# Choice of strain along [001] under uniaxial stress for a target minimum optical phonon frequency in BaLiF3 (cubic perovskite)

For BaLiF3 (cubic perovskite) I look for the strain along [001] under uniaxial stress that brings the minimum optical phonon frequency to 122 cm⁻¹ within 1 cm⁻¹. The runs are PBEsol calculations done in VASP. I can only run calculations at the following settings: 0, +1, +2 and +3 %.

At 0 % the result is 129 cm⁻¹.

The first run used a setting at one end of the available range, and its result was too high. Only the settings on one side of it are left, so I run +2 % next. It gives 114 cm⁻¹.

A straight line through the last two runs reaches the target at about +0.9 %. The nearest setting available is +1 %, which gives 122 cm⁻¹.

This meets the target of 122 cm⁻¹ within the tolerance, so no further run is needed.